Question for this entry: which of the 8 films with (110) faces reaches an ionisation energy of 6.07 eV (within 0.06 eV)? Each candidate gets its own revPBE calculation in SIESTA 5.4.2. Listing the band gap of each candidate, taken from calculations done before:

```
candidate      crystal structure                    film  band gap (eV)
TiO2(110)                   C2/m                  10.7 Å           2.72
CdBiS2Br(110)               C2/m                   7.8 Å           2.02
CuInS2(110)                I-42d                   5.9 Å           1.09
BeTe(110)            zinc blende                  13.9 Å           1.60
GaAs(110)                      –  8 Å, As at the surface           1.06
BP(110)              zinc blende                   6.4 Å           0.77
Ga2AsP(110)                    –   8 Å, P at the surface           1.11
Ga2SbAs(110)                   –  8 Å, Sb at the surface           0.54
```

For films with (110) faces, earlier results suggest that when the band gap is larger, the ionisation energy is mostly higher as well. That guides my next pick.

I started with BeTe(110) and got 5.23 eV. Below target. Next candidate: CdBiS2Br(110), band gap 2.02 eV, which is larger. It gives 6.08 eV. CdBiS2Br(110) comes out at 6.08 eV, which meets the target of 6.07 eV.